## Biaxial strain in the (111) plane as a route to a target Debye temperature in HfPtSi (half-Heusler)

Calculations with PBEsol in Quantum ESPRESSO 7.5 are used to find at which biaxial strain in the (111) plane the Debye temperature of HfPtSi (half-Heusler) comes to 308.12 K, within 0.40 K. Runs could be performed at -1.5, -0.75, 0, +0.75 and +1.5 % and at no other settings.

Starting at +0.75 %, the value obtained is 302.38 K.

With the result too low and no direction yet known, a second run is made at +1.5 %, giving 299.32 K.

Drawing a straight line through the last two results puts the target near -0.66 %, so the next run is at -0.75 %, the closest setting available. It gives 306.72 K.

By a linear estimate from the last two runs, the target lies at about -1.18 %. At -1.5 %, the nearest setting available, the value is 308.00 K.

The result falls within the tolerance, which concluded the search.